Which of the 14 crystals of three elements reaches a refractive index at 589 nm of 2.40, within 0.10? To answer this, SCAN calculations in VASP 6.6.1 are run for one candidate at a time.

Earlier calculations give the band gap of each candidate, as listed below.

| candidate | band gap (eV) |
|---|---|
| FeRuSi4 (Pmma) | 0.0 |
| ScB3N4 (P-43m) | 3.3 |
| MgSiAs2 (I-42d) | 1.5 |
| Ba3SnO4 (Amm2) | 2.0 |
| MgSiO3 (Cmcm) | 6.0 |
| Mg7CdSi4 (P-43m) | 0.0 |
| AgGaS2 (I-42d) | 1.4 |
| LaAlO3 (R-3c) | 4.5 |
| CdSiAs2 (I-42d) | 1.0 |
| Ba3PbO4 (Amm2) | 2.2 |
| ZrVN2 (P4/mmm) | 0.0 |
| LiNbO3 (P4mm) | 2.2 |
| Ba2SnO4 (I4/mmm) | 3.4 |
| FeRuSi4 (P4/mmm) | 0.0 |

For crystals of three elements, earlier results point to a link: a larger band gap usually comes with a lower refractive index at 589 nm. The search uses this as a guide.

Starting with AgGaS2, the calculation gives 2.79.

This is too high, so a crystal with a larger band gap is next: Ba3SnO4, with 2.0 eV. It gives 2.37.

This crystal is the one the search was looking for, found after two runs.